Take Ca2GeO4 (I4/mmm). We change its biaxial strain in the (001) plane until the volume per atom is 11.454 Å³, within 0.020 Å³. The calculations are HSE06, done in VASP 6.6.1. Nothing between the listed points is computed. The available settings are -1.5, -0.75, 0, +0.75 and +1.5 %.

Start with 0 %. The value comes out at 11.672 Å³.

Right now we are too high. From physics, stretching a crystal usually gives it more volume. So the next run should use −0.75 %. That run gives 11.559 Å³.

From a straight line through the last two runs, the target sits at roughly −1.45 %. Running at −1.5 %, the closest option, gives 11.448 Å³.

That result falls inside the tolerance. The search ends here, with three runs in total.